Crystals of space group P3m1: selection by bulk modulus

Among 14 crystals of space group P3m1, a crystal is sought whose bulk modulus equals 85.6 GPa, within 7.0 GPa. Each candidate is calculated in turn with PET-OMat-S in UPET.

For each candidate, the volume per atom is known from earlier calculations and is given here.

| candidate | volume per atom (Å³) |
|---|---|
| In2NiAgAu | 19.584 |
| AlIn2N3 | 14.201 |
| Co3Ni5Si2Ge2 | 11.266 |
| Al2RhIr | 14.726 |
| NiPt2Rh | 14.304 |
| NiRhBiAs | 18.147 |
| Ga2InAs3 | 25.778 |
| Hg3TeSe2 | 32.850 |
| AlGa2N3 | 11.380 |
| ZrWSi | 18.340 |
| Si3Pb2C5 | 13.581 |
| HfNbWC3 | 11.425 |
| Al2InSb2As | 29.963 |
| Al2GaIn3Sb6 | 33.281 |

For crystals of space group P3m1, earlier results indicate that the bulk modulus is mostly lower where the volume per atom is larger. This trend guides the choice. For the first candidate, Si3Pb2C5, the bulk modulus comes out as 141.0 GPa. Because the last result is too high, ZrWSi is chosen next for its larger volume per atom, 18.340 Å³. It yields 142.7 GPa. With ZrWSi, the value moves away from the target despite the rule of thumb, so the volume per atom cannot be all that counts. The search proceeds. Since the result exceeds the target, the next candidate is Ga2InAs3, with a larger volume per atom of 25.778 Å³. Its result is 54.0 GPa. Too low a result leads to In2NiAgAu, a candidate with a smaller volume per atom (19.584 Å³). The calculation gives 85.3 GPa. That crystal meets the target of 85.6 GPa, and the search stops here.